## Tuning the transverse strain of Si4GeC5 (I-4m2) through the strain along [110] under uniaxial stress

To find the strain along [110] under uniaxial stress at which Si4GeC5 (I-4m2) attains a transverse strain of -0.539 %, within 0.060 %, we performed a series of LDA calculations with CP2K. Since runs are possible only at -2.4, -1.2, +1.2 and +2.4 %, the answer is restricted to these values.

At +1.2 %, the initial run gives -0.291 %.

It is known that a crystal that is stretched in one direction usually shrinks across it. As the current result was too high, this pointed to +2.4 % as the next setting, and the run there gave -0.563 %.

This is close enough to the target of -0.539 % to fall within the tolerance, which ended the search.